This search looks for the share of Hf replaced by Zr at which the formation energy of HfO2 (Pca2_1) equals -3.7387 eV/atom within 0.0100 eV/atom. Each run is a MACE-MPA-0+D3(BJ) calculation in MACE. Only the following settings can be used for a run: 0, 25, 50, 75 and 100 %.

The first run, at 50 %, gives -3.6792 eV/atom. The value is above the target. With a single run I cannot tell which direction lowers it, so I try 100 % next and get -3.5752 eV/atom. The straight line through the last two results crosses the target at about 21 %. At the nearest setting, 25 %, I get -3.7328 eV/atom. The value is within the tolerance, which completes the search in three runs.